Search over pressure for a given lattice parameter a of Al2O3 (C2/m)

The runs below seek the pressure at which Al2O3 (C2/m) has a lattice parameter a of 11.40 Å, within 0.02 Å. All of them were carried out with PET-OMAD-S+D3(BJ) in UPET. The settings available for runs are 0, 2.5, 5, 7.5 and 10 GPa, and each run uses exactly one of them.

The first run, at 0 GPa, gives 11.71 Å. The result up to here was too high. Given that pressure usually shortens the lattice parameters, the appropriate next setting was 2.5 GPa, and it gave 11.63 Å.

A straight line through the last two runs reaches the target at about 9.7 GPa. The nearest available setting is 10 GPa, and the run there gives 11.40 Å. As this lies within the tolerance of the target, the search ended at this point.